At which biaxial strain in the (100) plane does the mean nearest-neighbour distance of CaYPS (P4/mmm) reach 2.7998 Å, within 0.0020 Å? This is determined by calculations with PBEsol in SIESTA. No settings other than -2.4, -1.6, -0.8 and 0 % were considered in the calculations.

The first run, at 0 %, gives 2.8053 Å. The next run used -1.6 %, which gave 2.7789 Å. This setting was chosen on the side indicated by physics, since stretching a crystal usually moves its atoms apart and the preceding value was too high. The target is enclosed by the runs at -1.6 % and 0 %. The intermediate setting -0.8 % is therefore used, and 2.8011 Å is obtained. The deviation from the target is within the tolerance. The search was therefore closed.